**Target defect formation energy in point defects in crystals that contain magnesium**

We look for a defect formation energy of 2.78 eV, within 0.30 eV, among 13 point defects in crystals that contain magnesium. Each candidate gets its own PBE calculation in VASP.

For each candidate, the maximum shift of a host atom is known from earlier calculations. The table shows these values.

| candidate | crystal structure | defect | max. shift of a host atom (Å) |
|---|---|---|---|
| MgZnSe2 | R-3m | Mg-on-Zn antisite, cell of 28 atoms | 0.0 |
| CaMg2As2 | P-3m1 | As vacancy, cell of 29 atoms | 0.2 |
| Mg5Zn2O7 | C2/m | H interstitial, cell of 43 atoms | 0.3 |
| Mg2Mn2N | P4/mmm | Mn vacancy (10-fold site), cell of 29 atoms | 0.1 |
| CaMgC4 | Cm | Mg interstitial, cell of 25 atoms | 0.9 |
| MgZnO2 | Cm | Mg vacancy, −2% biaxial strain in the (10-10) plane, cell of 31 atoms | 0.3 |
| MgZnCdO3 | Cm | Cd vacancy (site 2 of 2), cell of 35 atoms | 0.2 |
| Mg3ZnO4 | Cmmm | O vacancy (next to 4 Mg and 2 Zn), cell of 31 atoms | 0.3 |
| Mg4SnPbO8 | F-43m | O vacancy (next to 3 Mg and 1 Pb), cell of 27 atoms | 0.3 |
| MgZn3S4 | P3m1 | Cu interstitial, cell of 33 atoms | 0.1 |
| Mg2Zn2CdO5 | R3m | Mg vacancy (site 1 of 2), cell of 29 atoms | 0.4 |
| Mg2GaIr4Sb | R-3m | Ir vacancy (14-fold site), cell of 31 atoms | 0.1 |
| MgMoH2O5 | P-1 | Mo vacancy, cell of 35 atoms | 1.7 |

For point defects in crystals that contain magnesium, maximum shift of a host atom and defect formation energy mostly rise together in earlier results. A larger maximum shift of a host atom thus points to a higher defect formation energy. This rule is limited to point defects in crystals that contain magnesium.

1. For the first candidate, the Ir vacancy in Mg2GaIr4Sb, the defect formation energy is -0.49 eV.
2. This is too low. The next candidate should have a larger maximum shift of a host atom. The H interstitial in Mg5Zn2O7, at 0.3 Å, gives 2.85 eV.

Its result meets the target of 2.78 eV. This crystal is the answer.